**Matching a wanted electron affinity within films that contain sulfur**

We search 10 films that contain sulfur for an electron affinity of 2.3 eV, within 0.1 eV, calculating one candidate after another with r2SCAN in VASP 6.6.1. The atoms sit where a prior PBEsol relaxation put them.

For each candidate, the band gap is already known from earlier calculations, as listed here.

```
candidate         crystal structure                   film  band gap (eV)
Ge4Te2SeS(010)                   Cm                 10.0 Å            0.8
Cd3Se2S(010)                   Imm2                 12.7 Å            1.7
Pb5Se2S3(11-20)                R-3m                  4.2 Å            2.0
ZnHgS2(11-20)                     –  8 Å, S at the surface            1.8
Ge5Te4S(010)                     Cm                  8.2 Å            0.8
MgS(001)                  rock salt                 10.4 Å            3.6
MgCdTeS(11-20)                  R3m                  4.3 Å            3.0
Ge4SnTe4S(11-20)                R3m                  6.3 Å            0.5
PdSeS(100)                   Pca2_1                  5.8 Å            0.9
ZrS2(010)                    P2_1/c                 12.7 Å            1.0
```

Earlier results for films that contain sulfur show that those with a larger band gap mostly have a smaller electron affinity. We use this to choose the next candidate.

The first candidate is Cd3Se2S(010), and its electron affinity comes out as 4.4 eV. Since that is too high, we choose MgS(001), with a larger band gap of 3.6 eV, and obtain 2.2 eV. This is the crystal we were after, found after two runs.